## Locating a required formation energy among crystals that contain lead

Exercise: which of 12 crystals that contain lead has a formation energy of -1.8154 eV/atom, within 0.1000 eV/atom? The formation energy is calculated with PBEsol in CP2K, one candidate at a time. Below, mean nearest-neighbour distance for each candidate, taken from earlier calculations.

```
candidate    structure  mean nearest-neighbour distance (Å)
Ge3Pb               Cm                                 2.57
LaTaPb2O6          R-3                                 2.16
HfSnPb2O6       P4/mmm                                 2.23
SrCaFePbO6       F-43m                                 2.10
SnPbSeS            R3m                                 2.96
BaSn2PbO6       P4/mmm                                 2.25
ZrHfPb2O6         I4/m                                 2.20
Zn2PbTe2Se          Cm                                 2.64
BaZr2PbO6         Pmm2                                 2.20
Si3Ge3Pb2C2        R3m                                 2.22
Pb3Bi2           P-3m1                                 3.29
HfTiPb2O6          R3m                                 2.10
```

Guide: in earlier results for crystals that contain lead, the formation energy is mostly higher where the mean nearest-neighbour distance is larger.

1. The first candidate is SnPbSeS, with a formation energy of -0.5226 eV/atom.
2. Too high, so the next pick has a smaller mean nearest-neighbour distance: Ge3Pb, 2.57 Å, giving 0.1630 eV/atom.
3. With Ge3Pb, the result departs from the target despite the rule of thumb. Mean nearest-neighbour distance is therefore not everything, and we proceed. To bring the value down, we choose a smaller mean nearest-neighbour distance. SrCaFePbO6 has 2.10 Å and gives -1.7731 eV/atom.

The search ends here: this crystal is the one sought, after three runs.